We are looking among 11 crystals of space group P-6m2 for one with a density of 3.118 g/cm³, give or take 0.400 g/cm³. Candidates are calculated one by one with PW91 in SIESTA.

The table gives the mean atomic mass of each candidate, which is known in advance.

```json
[
  {"candidate": "ZrGeN2", "mean atomic mass (u)": 48},
  {"candidate": "TaAlW", "mean atomic mass (u)": 131},
  {"candidate": "Zr2V", "mean atomic mass (u)": 78},
  {"candidate": "Na2LiCuSe2", "mean atomic mass (u)": 46},
  {"candidate": "Ti2P4Se", "mean atomic mass (u)": 43},
  {"candidate": "NbAlW", "mean atomic mass (u)": 101},
  {"candidate": "K10N3Cl", "mean atomic mass (u)": 33},
  {"candidate": "Ti2P4S", "mean atomic mass (u)": 36},
  {"candidate": "Ti2V", "mean atomic mass (u)": 49},
  {"candidate": "Hf2V", "mean atomic mass (u)": 136},
  {"candidate": "La2BeAs2Te", "mean atomic mass (u)": 94}
]
```

Earlier work on crystals of space group P-6m2 gives a useful rule of thumb: higher mean atomic mass, mostly higher density. That is what steers the next pick. Our first run is on ZrGeN2, which gives 6.076 g/cm³. The result is above target, so a lower mean atomic mass is called for. K10N3Cl has 33 u and comes out at 1.550 g/cm³. Linear estimate from the last two results: a mean atomic mass of about 38 u. Among the candidates left, Ti2P4S is closest (36 u) and gives 2.705 g/cm³. That is too low, so we move to a crystal with a higher mean atomic mass: Ti2P4Se, at 43 u. It gives 3.050 g/cm³. So this is the one, and the search ends here.